In this exercise, the effective electron mass of 9 crystals that contain gallium is calculated one candidate at a time, using GLLB-SC in GPAW, until one comes within 0.010 mₑ of 0.139 mₑ. The geometries come from an earlier relaxation with PBE.

Earlier calculations have already provided the band gap for all the candidates, which are listed here.

```
candidate,band gap (eV)
GaN (P6_3/mmc),2.164
Ga3InN4 (Pc),1.887
Al2GaN3 (Cm),4.952
ScAlGa2O6 (Cm),5.082
GaAlP2 (Pmc2_1),2.384
YGaH2O4 (Pm),5.824
Ga2CdSe4 (I-4),2.375
AlGaO3 (R3c),6.053
AlGa2As3 (Imm2),1.386
```

To guide the choice, we rely on earlier results for crystals that contain gallium: where the band gap is larger, the effective electron mass is mostly larger as well.

First, Al2GaN3 is calculated, giving an effective electron mass of 0.274 mₑ. The value lies above the target, and the next choice is therefore GaAlP2, with a smaller band gap of 2.384 eV. Its result is 0.324 mₑ. The rule of thumb fails here: GaAlP2 lies further from the target than before. The band gap is not all that counts, and the search continues. To bring the value down, we pick a crystal with a smaller band gap: AlGa2As3, at 1.386 eV. This gives 0.067 mₑ. A straight line through the last two results puts the target at a band gap of about 1.666 eV. Of the remaining candidates, Ga3InN4 comes nearest (1.887 eV), and it gives 0.136 mₑ. This crystal meets the requirement, so no further candidates need to be checked.